A minimum optical phonon frequency of 130.4 cm⁻¹, within 2.0 cm⁻¹, was sought among 8 crystals that contain aluminium by calculating one candidate at a time with PET-OMat-S in UPET.

Earlier calculations have provided the bulk modulus for each candidate. These values are given below.

```
candidate    structure  bulk modulus (GPa)
Al5Rh4Ru          P4/m               193.1
Al4Ga4As3P5         Cm                72.3
Al4CoNi2Ir        Pmmm               174.5
ScAlIn2N4           Pm               136.1
Gd2AlCo2As        P4mm                54.2
Al2Ni4BiSb          Pm               114.8
Ti2TaNbAl12       Pmmm               113.0
Al5Ni             P2/m                98.3
```

In the search, use was made of the tendency, seen in earlier results for crystals that contain aluminium, of a higher bulk modulus to go mostly with a higher minimum optical phonon frequency.

1. The first candidate is Al5Ni, whose minimum optical phonon frequency was calculated as 93.3 cm⁻¹.
2. Too low a result led to the choice of a crystal with a higher bulk modulus, namely Al4CoNi2Ir (174.5 GPa), which yielded 127.2 cm⁻¹.
3. By a linear estimate from the two latest results, the target corresponds to a bulk modulus of about 181.7 GPa. The closest remaining candidate, Al5Rh4Ru at 193.1 GPa, yielded 129.2 cm⁻¹.

This crystal was therefore identified as the one sought, after three runs.